### Matching a prescribed ionisation energy within a set of films with (11-20) faces

One at a time, 8 films with (11-20) faces are calculated with HSE06+D3(BJ)-ATM in the unnamed plane-wave code until one gives an ionisation energy of 5.1 eV within 0.1 eV. Prior to these calculations, the geometries were relaxed using PBE. Earlier calculations give the band gap of each candidate, as listed below.

| candidate | crystal structure | film | band gap (eV) |
|---|---|---|---|
| Zn2SeS(11-20) | P3m1 | 5.9 Å | 3.398 |
| GaInSb2(11-20) | R3m | 11.4 Å | 0.983 |
| LaY4N5(11-20) | R-3m | 7.0 Å | 1.639 |
| Al3In2Sb5(11-20) | R3m | 9.0 Å | 1.351 |
| InGaZnO4(11-20) | R3m | 5.0 Å | 2.557 |
| CdHgTeS(11-20) | R3m | 8.9 Å | 1.707 |
| GaIn3As4(11-20) | R3m | 6.5 Å | 1.033 |
| Mg3ZnO4(11-20) | R-3m | 4.5 Å | 2.018 |

Guided by earlier results for films with (11-20) faces, in which a larger band gap mostly accompanies a higher ionisation energy, the search picks candidates accordingly.

For Zn2SeS(11-20), the first candidate, the calculated ionisation energy is 6.6 eV.

Next is InGaZnO4(11-20), whose band gap of 2.557 eV is smaller. Its result is 6.8 eV.

For InGaZnO4(11-20), the value departs from the target despite the guidance from band gap. Other factors evidently matter, and the search goes on. A smaller band gap is needed, and Al3In2Sb5(11-20) (1.351 eV) is calculated next, returning 5.1 eV.

With this, the crystal sought is found after three runs.